## Reaching a target Poisson's ratio for Rb2S (antifluorite) by adjusting the biaxial strain in the (001) plane

Which biaxial strain in the (001) plane gives Rb2S (antifluorite) a Poisson's ratio of 0.2940? We accept any result within 0.0010. To find out, we run PBEsol calculations in Quantum ESPRESSO. Keep in mind that only a few settings are available. They are -1.6, -0.8, 0, +0.8 and +1.6 %.

The first run is at 0 %. It gives 0.3081. We are too high. A single run cannot show the right direction. The second run, at -1.6 %, gives 0.3213.

The last two runs define a straight line. That line hits the target near +1.71 %. We run at +1.6 %, the nearest setting, and obtain 0.2941. This result is within the tolerance. No more runs are needed.

The table below lists every run described above, in the order in which it was made.

<table>
<tr><th>strain (%)</th><th>Poisson's ratio</th></tr>
<tr><td>0</td><td>0.3081</td></tr>
<tr><td>-1.6</td><td>0.3213</td></tr>
<tr><td>1.6</td><td>0.2941</td></tr>
</table>